**Screening crystals of space group Pmc2_1 by lattice parameter b**

The task was to find, among 8 crystals of space group Pmc2_1, one whose lattice parameter b was 5.55 Å within 0.06 Å. Candidates were calculated one at a time with vdW-DF3-opt1 in Quantum ESPRESSO. The mean atomic mass was already known for each candidate and is listed below.

\begin{tabular}{lr}
\hline
candidate & mean atomic mass (u) \\
\hline
ZnAlNO & 30.59 \\
GaInAsN & 68.37 \\
InAlN2 & 42.45 \\
GaInAsP & 72.61 \\
ZnInNO & 52.55 \\
AlBN2 & 16.45 \\
GaInSbAs & 95.31 \\
ZnGaNO & 41.28 \\
\hline
\end{tabular}

In earlier results for crystals of space group Pmc2_1, the lattice parameter b was mostly larger when the mean atomic mass was higher. The candidates were chosen with this in mind. We started with AlBN2, which gave 5.03 Å. To bring the value up, we picked ZnAlNO, with a higher mean atomic mass of 30.59 u, and obtained 5.51 Å. This crystal was the one sought, which ended the search.